The goal is a crystal with an ionisation energy of 8.35 eV. A deviation of up to 0.10 eV is accepted. There are 9 films with (0001) faces to choose from. We calculate them one by one with PBE in Quantum ESPRESSO. The table below gives the mean nearest-neighbour distance of every candidate. These values come from earlier calculations.

| candidate | crystal structure | film | mean nearest-neighbour distance (Å) |
|---|---|---|---|
| MgSiO3(0001) | R-3 | 13.7 Å | 1.82 |
| YGa3O6(0001) | – | 9 Å, Y at the surface | 1.94 |
| Mg3Zn2O5(0001) | – | 11 Å, Zn at the surface | 2.03 |
| YIn3O6(0001) | – | 10 Å, Y at the surface | 2.12 |
| Al2O3(0001) | R-3c | 13.1 Å | 1.83 |
| Si15Sb2N18(0001) | – | 7 Å, Sb at the surface | 1.80 |
| Na3Sb(0001) | P6_3/mmc | 14.3 Å | 3.12 |
| SiO2(0001) | P3_121 | 9.2 Å | 1.60 |
| InCu3O2(0001) | R-3m | 6.5 Å | 1.94 |

The choice follows a trend seen in earlier results for films with (0001) faces. Those with a larger mean nearest-neighbour distance mostly have a lower ionisation energy.

1. The search begins with MgSiO3(0001), which gives an ionisation energy of 5.12 eV.
2. Too low. The next candidate should have a smaller mean nearest-neighbour distance. SiO2(0001), at 1.60 Å, gives 8.36 eV.

This is the crystal that was sought.